# How to pick, from films that contain aluminium, a crystal with a given ionisation energy

In this example we have 13 films that contain aluminium and want to find one whose ionisation energy is 5.283 eV, within 0.060 eV. The ionisation energy is calculated for one candidate at a time, using HSE06@PBE in GPAW 26.7.0. It is important to know that the atomic positions and cell shapes came from an earlier relaxation with PBEsol. Before we start, it helps to look at what earlier calculations tell us. The following table gives the band gap for each candidate.

```
candidate	crystal structure	film	band gap (eV)
Y2AlGaN4(010)	Cm	7.0 Å	2.574
AlGa2N3(010)	Imm2	4.7 Å	2.495
AlBN2(010)	Cm	8.2 Å	3.235
Al2InP3(100)	I-4m2	4.0 Å	2.613
GaAl3N4(010)	Cm	7.8 Å	3.739
AlIn3P4(11-20)	P3m1	6.1 Å	1.873
AlGa3In2As6(10-10)	P31m	18.4 Å	1.331
Al2GaP3(100)	I-4m2	7.7 Å	2.076
AlAs(11-20)	wurtzite	8.0 Å	2.349
AlInAs2(11-20)	R3m	8.3 Å	1.777
Al3InN4(11-20)	P3m1	6.4 Å	2.616
Al5GaN6(10-10)	–	9 Å, Al at the surface	4.114
AlIn2P3(11-20)	P3m1	4.1 Å	2.636
```

For films that contain aluminium, earlier results suggest that a larger band gap usually goes together with a higher ionisation energy. This gives us a useful hint about which candidate to try next.

1. We begin with AlGa2N3(010), whose ionisation energy comes out as 6.242 eV.
2. The result is too high. Following our rule, we turn to AlGa3In2As6(10-10), which has a smaller band gap of 1.331 eV, and obtain 5.208 eV.
3. The result is too low. Following our rule, we turn to AlInAs2(11-20), which has a larger band gap of 1.777 eV, and obtain 5.507 eV.

This is where the search finishes, and it finishes without finding the crystal we wanted. From what we have learned so far, and following the rule behind the search, its band gap ought to fall between 1.331 eV and 1.777 eV. None of the remaining candidates has a band gap in that interval, so no further runs are needed. For reference, the best result came from AlGa3In2As6(10-10), at 5.208 eV.